From a set of 13 crystals of space group P-3m1 that contain sulfur, a crystal with a volume per atom of 25.79 Å³, allowing a deviation of 0.60 Å³, is to be found. Each candidate is calculated individually in SevenNet at the SevenNet-l3i5 level.

The mean atomic mass of each candidate is already known and is listed in the following table.

```
candidate  mean atomic mass (u)
AlInCu2S4                  49.6
Gd2SO2                     75.7
Na3Bi2PS6                  59.2
Ge2SnS3                    60.0
La2Te2S                   113.0
Sn2PbS3                    90.1
Eu3Te2S                   123.9
LiFeS2                     31.7
Gd8Se3SO8                  82.7
Pb3Te2S                   151.5
CdSn2S3                    74.3
Hg3Te2S                   148.2
GePb2S3                    97.2
```

Earlier results for crystals of space group P-3m1 that contain sulfur show that those with a higher mean atomic mass mostly have a larger volume per atom. This is used to guide the choice of candidates.

A first calculation is made for Ge2SnS3, yielding 21.80 Å³. A higher mean atomic mass is sought in the next candidate because the last result lies below the target. This leads to Gd8Se3SO8, with 82.7 u, which gives 18.08 Å³. Contrary to expectation, Gd8Se3SO8 gives a value further from the target. This indicates that the mean atomic mass is not all that counts, and further candidates are considered. A higher mean atomic mass is sought in the next candidate because the last result lies below the target. This leads to Eu3Te2S, with 123.9 u, which gives 32.19 Å³. From the last two results, a linear estimate points to a mean atomic mass of roughly 105.2 u. Among those left, La2Te2S is closest with 113.0 u. It returns 36.24 Å³. The calculation of La2Te2S does not follow the rule of thumb, as the result moved away from the target. Other factors besides the mean atomic mass are thus involved, and the search continues. A lower mean atomic mass is sought in the next candidate because the last result lies above the target. This leads to Sn2PbS3, with 90.1 u, which gives 25.64 Å³. The target is thereby met within the tolerance, and this crystal is taken as the one looked for.